**Biaxial strain in the (0001) plane needed for a given density in Si4Ge3PbC2 (R3m)**

For Si4Ge3PbC2 (R3m), the biaxial strain in the (0001) plane is sought at which the density comes to 5.42 g/cm³ (within 0.02 g/cm³). The runs use rev-vdW-DF2 in VASP. The accessible settings are limited to -2.4, -1.2, 0, +1.2 and +2.4 %.

A first run at 0 % yields 5.31 g/cm³. The result so far is too low. As stretching a crystal usually lowers its density, the search moves to -1.2 %, which yields 5.42 g/cm³. At -1.2 % the value is 5.42 g/cm³, which meets the target of 5.42 g/cm³. The search took two runs.